Calculations with LDA in CP2K 2026.2 were used to establish the strain along [100] under uniaxial stress at which Zn5Te2Se2S (Imm2) attained a band gap of 0.774 eV, with a tolerance of 0.006 eV. The geometries used here were taken from earlier relaxations with r2SCAN. The grid of settings comprised -2.4, -1.6, -0.8 and 0 % only.

The initial setting was 0 %, giving 0.851 eV.

The starting run was made at the end of the available range, and its value was too high. Only settings on one side were left, and −1.6 % was tried next. It gave 0.773 eV. This lay close enough to the target of 0.774 eV, and the search stopped after two runs.